For LaYAl2O6 (R32), a mean nearest-neighbour distance of 1.993 Å is wanted, with a tolerance of 0.001 Å. The biaxial strain in the (0001) plane is changed from run to run, and the mean nearest-neighbour distance is calculated each time with SevenNet-0 in SevenNet. The choice of settings is limited, since a run can be set up only at -1.5, -1, -0.5 and 0 %.

The search is started at 0 %, where 2.004 Å is obtained. The result obtained so far is too high. This can be corrected by using the fact that stretching a crystal usually moves its atoms apart. On that basis -0.5 % is chosen, giving 1.999 Å. A linear estimate from the last two runs puts the target at about -1.10 %. Since the nearest setting that can be used is -1 %, the next run is made there. It gives 1.993 Å. The difference from the target, 1.993 Å, is now within the tolerance, so the search can be ended.